Which of the 12 films that contain gallium has a band gap of 0.43 eV? A result within 0.06 eV is accepted, and the band gap is obtained for each candidate separately from PBE calculations in VASP 6.6.1. The mean nearest-neighbour distance of each candidate is known from earlier calculations and is listed in the table below.

\begin{tabular}{lrrr}
\hline
candidate & crystal structure & film & mean nearest-neighbour distance (Å) \\
\hline
GaInN2(010) & Pmc2\_1 & 17.7 Å & 2.0100 \\
TiGaCo2(110) & – & 8 Å, Ga at the surface & 2.4743 \\
AlGa4As5(11-20) & R3m & 6.1 Å & 2.4753 \\
GaInAsN(11-20) & P3m1 & 5.6 Å & 2.1716 \\
GaInTe2(11-20) & R-3m & 6.4 Å & 2.8474 \\
GaPSe4(100) & I-4 & 9.0 Å & 2.2605 \\
Al2Ga3As5(11-20) & R3m & 4.1 Å & 2.4233 \\
Al4GaSb2As3(11-20) & R3m & 6.3 Å & 2.5148 \\
Ga4InAs5(100) & Imm2 & 6.2 Å & 2.4985 \\
AlGa2In2P5(11-20) & R3m & 8.0 Å & 2.4119 \\
Ga2GeSn3(010) & – & 8 Å, Ga at the surface & 2.7752 \\
AgGaS2(110) & I-42d & 10.2 Å & 2.3288 \\
\hline
\end{tabular}

Earlier results for films that contain gallium show that those with a larger mean nearest-neighbour distance mostly have a smaller band gap. This is used to guide the choice of the next candidate. The search is begun with AlGa2In2P5(11-20), for which 1.41 eV is obtained. A value above the target calls for a crystal with a larger mean nearest-neighbour distance. The choice falls on GaInTe2(11-20) (2.8474 Å), which yields 0.00 eV. Drawing a straight line through the two most recent results places the target near a mean nearest-neighbour distance of 2.7146 Å. The candidate closest to this is Ga2GeSn3(010) (2.7752 Å), which yields 0.00 eV. As the result is too low, Al4GaSb2As3(11-20) is taken next, its mean nearest-neighbour distance of 2.5148 Å being smaller. The calculation gives 0.22 eV. Since the result falls short of the target, the next candidate should have a smaller mean nearest-neighbour distance. Al2Ga3As5(11-20) is chosen (2.4233 Å), and 1.72 eV is obtained. A straight-line estimate gives a mean nearest-neighbour distance of approximately 2.5020 Å for the target. Of the candidates left, Ga4InAs5(100) lies nearest, at 2.4985 Å, and a value of 0.42 eV is found. This crystal is therefore the one sought, and the search is ended.